# Density of ZrNbN2 (P4/mmm) as a function of biaxial strain in the (001) plane

PBEsol calculations in VASP 6.6.1 locate the biaxial strain in the (001) plane that gives ZrNbN2 (P4/mmm) a density of 8.533 g/cm³, within 0.030 g/cm³. We can run calculations only at -4.5, -3, -1.5 and 0 %.

The search begins at 0 %, which gives 7.914 g/cm³.

The current result is too low, and stretching a crystal usually lowers its density. The search therefore tries −3 % next and obtains 8.307 g/cm³.

A straight line through the last two runs reaches the target at about −4.7 %. The nearest available setting is −4.5 %, which gives 8.521 g/cm³.

That meets the target of 8.533 g/cm³ within the tolerance, and the search stops.